**Solving for the biaxial strain in the (001) plane at which Nb2O2F3 (C2/c) reaches a target volume per atom**

The question is at which biaxial strain in the (001) plane the volume per atom of Nb2O2F3 (C2/c) reaches 13.221 Å³. A tolerance of 0.020 Å³ is allowed. Calculations with PET-MAD-S 1.6 in UPET answer it. We can run the calculation at 0, +1, +2 and +3 %, and at no other setting.

We start at 0 %. The result is 12.878 Å³. The value so far is too low. We know that stretching a crystal usually gives it more volume. The next setting is therefore +2 %. It gives 13.108 Å³. From the last two runs, a straight line gives about +3.0 %. We take +3 %, the nearest setting. It returns 13.218 Å³. The target of 13.221 Å³ is met within the tolerance. The search stops here.